## Finding the biaxial strain in the (001) plane that gives HfTi2IrSi4 (Pm) a target mean nearest-neighbour distance

This workflow looks for the biaxial strain in the (001) plane that brings the mean nearest-neighbour distance of HfTi2IrSi4 (Pm) to 2.49 Å, with a tolerance of 0.01 Å. The calculations use MACE-MPA-0 in MACE. Runs are available only at the following settings: -3, -1.5, 0, +1.5 and +3 %.

The first run, at +3 %, gives 2.54 Å. The current result is too high. Since stretching a crystal usually moves its atoms apart, the next setting is chosen on the side that corrects this, which is 0 %. It gives 2.49 Å. This result is within the tolerance, so the search ends here.